The ionisation energy of 10 films that contain gallium is not yet known. One with 4.56 eV, within 0.07 eV, is wanted. They are calculated one at a time with PBE in VASP 6.6.1. Earlier calculations provide the band gap of every candidate. The table shows them.

```
candidate	crystal structure	film	band gap (eV)
Al5GaN6(10-10)	P31m	14.1 Å	2.88
AlGaO3(0001)	–	9 Å, Ga at the surface	3.45
Ga3SbAs2(100)	I-4m2	8.4 Å	0.63
Ga5Sb3As2(11-20)	R3m	8.5 Å	0.72
Al2GaSb2As(11-20)	P3m1	6.4 Å	0.19
GaBiO3(001)	C2/m	13.8 Å	1.92
GaInAsN(11-20)	R3m	7.4 Å	0.21
Ga2SiGeO7(010)	Cm	8.1 Å	1.86
Ga4InAs5(100)	Imm2	8.3 Å	1.04
Al2GaSbAs2(11-20)	P3m1	4.2 Å	1.66
```

Among films that contain gallium, those with a larger band gap mostly have a higher ionisation energy. Earlier results show this. The search uses it.

First comes Al5GaN6(10-10), with an ionisation energy of 5.84 eV.

The value is too high. So the next pick is Al2GaSbAs2(11-20), whose band gap is smaller, at 1.66 eV. It gives 5.34 eV.

Since this exceeds the target, the search moves to a smaller band gap. Ga5Sb3As2(11-20) has 0.72 eV and gives 4.68 eV.

The linear estimate from the last two results is a band gap of about 0.55 eV. Among the remaining candidates, Ga3SbAs2(100) is nearest, with 0.63 eV. The result is 4.67 eV.

The result lies above the target. Next is GaInAsN(11-20), with a smaller band gap of 0.21 eV. It gives 4.59 eV.

This crystal meets the target of 4.56 eV. The search stops here.